Selection by density from crystals of space group Pmm2 that contain nickel

For 9 crystals of space group Pmm2 that contain nickel I look for a density of 6.266 g/cm³, allowing 0.080 g/cm³. The density is calculated in VASP 6.6.1 with PBE, one candidate after another. The mean atomic mass of each candidate is already known and is listed below.

```
candidate	mean atomic mass (u)
Fe2Co3Ni2Pd	64.04
Co2Ni2CuPd3	77.26
TaNbNi6	78.25
AlNi6Bi	73.52
MgZnFeNi	51.06
GaNi6Bi	78.86
InNi6Bi	84.49
Zn3In2Ni3	75.23
NiIrSi2	76.77
```

I choose candidates with the help of earlier results for crystals of space group Pmm2 that contain nickel: in these, the mean atomic mass and the density mostly rise together, so a higher mean atomic mass points to a higher density. For Co2Ni2CuPd3, the first candidate, the result is 10.001 g/cm³. The value exceeds the target. Next comes MgZnFeNi, with a lower mean atomic mass of 51.06 u, and it gives 6.247 g/cm³. With this result the crystal matches the target, and I stop.